Dependence of the band gap of Zr3HfO8 (Amm2) on strain along [010] under uniaxial stress

Calculations with PBE in VASP were used to establish at which strain along [010] under uniaxial stress the band gap of Zr3HfO8 (Amm2) comes to 4.04 eV, with a tolerance of 0.01 eV. No settings other than 0, +0.75, +1.5 and +2.25 % are accessible in the calculations.

An initial calculation at +1.5 % resulted in 4.07 eV. As the result lies above the target and the trend is not yet known, a second point was calculated at +2.25 %, with the result 4.04 eV. With this result inside the tolerance, the search was concluded after two runs.